Finding the strain along [0001] under uniaxial stress that gives CoPdSO (R3m) a target uniaxial stress

Task: find the strain along [0001] under uniaxial stress at which the uniaxial stress of CoPdSO (R3m) reaches -9.6 GPa, within 0.9 GPa. Each run calculates the uniaxial stress with PBEsol in VASP 6.6.1. The available settings are -2.4, -1.2, +1.2 and +2.4 %. Runs at other settings are not possible.

Run 1 at -1.2 %: -4.7 GPa. With the value too high, the search moves toward -2.4 % because more stretching needs more tensile stress. That run gives -9.5 GPa. With this result inside the tolerance, the search for -9.6 GPa is complete.